**Screening crystals that contain fluorine by band gap**

Goal: among 14 crystals that contain fluorine, find one with a band gap of 10.18 eV, within 0.30 eV. Band gap is calculated one candidate at a time with G0W0@PBE in VASP. Before this step, each structure was relaxed with PBE.

Mean atomic mass, already available, per candidate:

```
candidate                  mean atomic mass (u)
RbF (rock salt)                           52.23
CaClF (P4/nmm)                            31.51
ScF3 (ReO3 type)                          25.49
CsKF2 (P4/mmm)                            52.50
CaF2 (rutile)                             26.02
CdSnF6 (R-3)                              43.14
RbMgF3 (cubic perovskite)                 33.35
Ca2NF (P-3m1)                             28.29
PbClF (P4/nmm)                            87.22
HfInN2F (P-6m2)                           68.06
BaClF (P4/nmm)                            63.93
BaCdF4 (P4/mmm)                           54.29
AlF3 (R-3c)                               20.99
BaSnF6 (R-3)                              46.25
```

Guide for the selection: in earlier results for crystals that contain fluorine, mean atomic masses and band gaps mostly move in opposite directions.

HfInN2F is run first and gives 1.07 eV. This lies below the target. A crystal with a lower mean atomic mass is tried next: AlF3, at 20.99 u. The result is 12.16 eV. A straight line through the last two results puts the target at a mean atomic mass of about 29.39 u. Closest remaining: Ca2NF (28.29 u), giving 2.43 eV. Line through the last two results: mean atomic mass ≈ 22.48 u. Nearest candidate left is ScF3 at 25.49 u. It gives 10.84 eV. This is too high, so a crystal with a higher mean atomic mass comes next: CaF2, whose mean atomic mass is 26.02 u. It gives 10.27 eV. This crystal meets the target within tolerance. The search stops here.